Finding the share of Br replaced by I that sets the band gap of CdSnBr4 (C2/m)

This search looks for the share of Br replaced by I at which the band gap of CdSnBr4 (C2/m) comes to 1.624 eV, within 0.010 eV. Each run uses rev-vdW-DF2 in Quantum ESPRESSO 7.5. Only the values 0, 25, 50, 75 and 100 % can be sampled in the calculations.

The search begins at 100 %, which gives 1.521 eV. Run one used the outermost setting, and the value came out too low. The remaining settings are all on one side. The search moved to 50 %. This run gave 1.642 eV.

Since the target falls between the values at 50 % and 100 %, the next run is at 75 %. It gives 1.592 eV. The results for 50 % and 75 % lie on either side of the target of 1.624 eV. These settings are neighbours. Neither is within the tolerance, so no setting fits. The nearest result is 1.642 eV, from 50 %. Between the two, a straight line reaches the target at about 59 %.